## The biaxial strain in the (001) plane at which CdFeTe2 (P-4m2) reaches a chosen mean nearest-neighbour distance

The question is which biaxial strain in the (001) plane gives CdFeTe2 (P-4m2) a mean nearest-neighbour distance of 2.7090 Å, to within 0.0010 Å, and it is answered by MACE-MPA-0 calculations in MACE. Here the available settings are 0, +1, +2 and +3 %, and results exist for no others.

At +1 %, the first run gives a value of 2.7153 Å.

The result up to now is too high. It is known that stretching a crystal usually moves its atoms apart, so the setting should be changed in that sense, and we therefore try 0 %, obtaining 2.7086 Å.

Since this lies within the tolerance of the target value, we stop here, having made two runs in total.